Among 12 crystals that contain copper, we look for one with a formation energy of 0.4011 eV/atom within 0.0200 eV/atom, calculating candidates one at a time with PBEsol in GPAW 26.7.0.

The volume per atom of each candidate, known from earlier calculations, is listed below.

| candidate | structure | volume per atom (Å³) |
|---|---|---|
| CuRuBC | Amm2 | 9.010 |
| CuSbS2 | Pnma | 20.037 |
| TiVCd3Cu3 | P4mm | 15.514 |
| GaNi2Cu | Heusler | 11.339 |
| Cu2PtRh | P3m1 | 13.172 |
| LiYCu4 | F-43m | 14.663 |
| Cs3CuO | P6_3/mmc | 37.054 |
| NiCu | CsCl type | 10.904 |
| CuPdSn2 | P3m1 | 18.979 |
| In2CuS4 | spinel | 20.345 |
| Ni4CuAuSn2 | R-3m | 13.573 |
| ZnCu2SiS4 | I-4 | 17.677 |

Previous results for crystals that contain copper link a larger volume per atom mostly to a lower formation energy, and the choice is based on this. The first candidate, LiYCu4, gives -0.1900 eV/atom. The value falls short of the target, so CuRuBC, with a smaller volume per atom of 9.010 Å³, comes next and gives 0.4148 eV/atom. This is the crystal sought, and the search ends.